A mean nearest-neighbour distance of 2.10 Å, within 0.03 Å, is the target. The 15 candidates are crystals that contain antimony, and each is calculated individually with SevenNet-l3i5 in SevenNet.

Each candidate's mean atomic mass is already available. The values are given below.

| candidate | mean atomic mass (u) |
|---|---|
| Ga5Sb4As (R3m) | 91.1 |
| Ga4InSb5 (Imm2) | 100.3 |
| SiSb2O5 (Cmc2_1) | 44.0 |
| Sn2Pb4Sb2O13 (Imm2) | 72.3 |
| GaAlSb2 (P-4m2) | 85.1 |
| Ag3Bi2SbO6 (P-3m1) | 79.9 |
| AlGaSbAs (Pmm2) | 73.3 |
| Ga5BiSb4 (R3m) | 104.5 |
| LaTiSbO6 (P312) | 44.9 |
| NaFe2Sb2 (I4/mmm) | 75.6 |
| Ta3SbO10 (P4mm) | 58.9 |
| BiSb5As6 (Cm) | 105.6 |
| Al4InSb5 (Cm) | 83.2 |
| Ni2BiSb (P-6m2) | 112.0 |
| Ni9Sn2Sb (I4/mmm) | 74.0 |

For crystals that contain antimony, earlier results link mean atomic mass and mean nearest-neighbour distance. Those with a higher mean atomic mass mostly have a larger mean nearest-neighbour distance. This relation guides the choice.

The search starts with NaFe2Sb2, which gives 2.75 Å.

The result is above the target. The next candidate, SiSb2O5, has a lower mean atomic mass of 44.0 u and gives 1.83 Å.

A straight line through the last two points indicates a mean atomic mass of about 53.3 u, and Ta3SbO10, whose mean atomic mass of 58.9 u is the nearest among the rest, returns 1.91 Å.

Since the result is too low, Sn2Pb4Sb2O13 is chosen next for its higher mean atomic mass of 72.3 u. It yields 2.10 Å.

This crystal is therefore the one that was sought.